Search over share of Ta replaced by Nb for a target lattice parameter a in TaN (P-62m)

For TaN (P-62m) we set out to find the share of Ta replaced by Nb at which its lattice parameter a reaches 5.1761 Å, within 0.0020 Å, by calculation with MACE-MPA-0 in MACE. Our runs are restricted to 0, 16.7, 50, 83.3 and 100 %, which means any answer must come from among these points.

The first run, at 0 %, gave 5.1051 Å. Since the first result was too low and had come from a setting at the edge of the range, every remaining candidate lay on a single side of it. The search moved to 50 %, and this run gave 5.1433 Å. Following a straight line through the previous two results, we expected to meet the target at about 93 %. The closest available setting, 100 %, gave 5.1794 Å. The runs at 50 % and 100 % enclose the target, and a run at 83.3 %, between the two, gave 5.1749 Å. The result matches the target of 5.1761 Å within the tolerance, and with four runs made the search was finished.